The pressure required for a given minimum direct gap of Cs2InAuCl6 (Pmn2_1)

The question considered here is at which pressure the minimum direct gap of Cs2InAuCl6 (Pmn2_1) reaches 0.985 eV, to within 0.020 eV. It is answered by calculations with PBE in PySCF 2.15.1. It should be understood that results can be obtained solely at 0, 2, 4 and 8 GPa.

The initial run is made at 8 GPa. It gives 1.233 eV.

The search began at a setting at the edge of the range, where the value proved too high. This leaves settings on a single side, of which 2 GPa comes next. Its result is 0.973 eV. It agrees with the target of 0.985 eV within the tolerance, which concludes the search.